At which biaxial strain in the (0001) plane does the in-plane stress of HfAsI (P3m1) come to 0.91 GPa, within 0.20 GPa? Calculations with PBE+D3(BJ), run in GPAW, are used to settle this. No runs can be made between the listed settings, which are -2, -1, +1 and +2 %.

At -1 %, the starting point, the result is -1.12 GPa. It is known that more stretching needs more tensile stress. With the value so far too low, the workflow continues on the side this indicates and calculates +2 %, which yields 2.00 GPa. Following a straight line through the previous two runs, the target should lie near +1.0 %. The nearest setting that can be used is +1 %, and it yields 1.04 GPa. The result is within the tolerance, so the workflow accepts it and stops the search.

Each run mentioned above appears in the table below, listed in the order of execution.

```
strain (%)  in-plane stress (GPa)
-1                          -1.12
2                            2.00
1                            1.04
```